The aim is to find, among 11 crystals that contain zinc, one with a transverse speed of sound of 2.88 km/s (tolerance 0.06 km/s). Each candidate is calculated in turn with MACE-MPA-0+D3(BJ) in MACE 0.3.16.

The mean atomic mass is already known for all candidates:

| candidate | structure | mean atomic mass (u) |
|---|---|---|
| Zn5CdSe2S4 | P3m1 | 60 |
| ZnCdHg2Te4 | Pmm2 | 136 |
| MgZn3CdSe5 | R3m | 73 |
| Sc4ZnCdO8 | F-43m | 35 |
| MgZn3Si2Sn2O12 | R3 | 35 |
| Zn5Hg3O8 | Pm | 66 |
| ZnCd4HgS6 | Pm | 76 |
| Mg2ZnCdO4 | Pm | 36 |
| Na2ZnSnO4 | P1 | 37 |
| Mg2ZnCdSe2S2 | C2/m | 56 |
| Zn4Te3Se | Pm | 90 |

Among crystals that contain zinc, a higher mean atomic mass has mostly gone with a lower transverse speed of sound in earlier results. The choice follows this.

The first candidate is MgZn3CdSe5, with a transverse speed of sound of 1.97 km/s. Since the value is too low, we pick Sc4ZnCdO8 with its lower mean atomic mass (35 u) and obtain 3.58 km/s. A straight line through the last two results puts the target at a mean atomic mass of about 52 u. Closest among those left is Mg2ZnCdSe2S2 (56 u), which gives 2.87 km/s. That matches 2.88 km/s within tolerance, and this crystal is the one looked for, found after three runs.